# Biaxial strain in the (001) plane as a control parameter for the mean nearest-neighbour distance of Ta5Ge3 (I4/mcm)

We want to find the biaxial strain in the (001) plane at which Ta5Ge3 (I4/mcm) has a mean nearest-neighbour distance of 2.669 Å, to within 0.003 Å. The calculations are done with PET-MAD-S 1.6 in UPET 0.3.1. The runs can only be carried out at the following settings: 0, +1.2, +2.4 and +3.6 %.

The first run, at 0 %, gives 2.632 Å. Known from physics: stretching a crystal usually moves its atoms apart. With the current value too low, the search moves to +1.2 % and obtains 2.650 Å. A straight line through the two latest points gives about +2.5 %. We run the nearest available setting, +2.4 %, and get 2.669 Å. This lies within the tolerance around the target of 2.669 Å, so the search ends after three runs.